# Searching among crystals that contain oxygen for a given band gap

This search looked for a crystal among 11 crystals that contain oxygen with a band gap of 1.0 eV, within 0.1 eV. The band gap was computed one candidate at a time, with rVV10+U in VASP. For the geometry, structures that had previously been relaxed with PBE were used. For all candidates, the mean atomic mass was already available, as shown in the table.

```
candidate	mean atomic mass (u)
Cr2BiSbO6 (R3)	53.07
HfWO4 (P-42_1m)	71.05
Nb2ZnCdO7 (C2)	43.24
V2ZnCdO7 (C2)	35.61
YCr2BiO6 (R3)	49.79
Cr2BiPO6 (R3)	43.99
Zn2GeSnO6 (R3)	41.81
VWO4 (P-42_1m)	49.80
Cr2BiAsO6 (R3)	48.39
NbVZnCdO7 (P1)	39.42
Mg3Zn4CdO8 (Pm)	35.93
```

Since earlier results for crystals that contain oxygen mostly paired a higher mean atomic mass with a smaller band gap, this was used to decide which candidate to try. For the first candidate, Mg3Zn4CdO8, the band gap was 1.4 eV. Because the result was too high, the search turned to a higher mean atomic mass. NbVZnCdO7, with a mean atomic mass of 39.42 u, gave 3.1 eV. The result for NbVZnCdO7 did not follow the rule of thumb and moved away from the target. Other factors besides the mean atomic mass must have played a part, and the search went on. Since the result was above the target, I moved to a higher mean atomic mass and took Cr2BiSbO6 (53.07 u). This gave 1.0 eV. This was the crystal that was being looked for, so the search ended.